Using PBEsol in VASP, I search for the pressure that gives NiPdSi2 (P4mm) a lattice parameter a of 3.2002 Å, with a tolerance of 0.0010 Å. Calculations can be run at 0, 1.5, 3 and 4.5 GPa, but not at values in between or beyond these.

I start at 0 GPa, which gives 3.2196 Å.

The value so far is too high. Since pressure usually shortens the lattice parameters, I moved to 3 GPa, which gave 3.1996 Å.

The search is complete after two runs, as the result falls within the tolerance.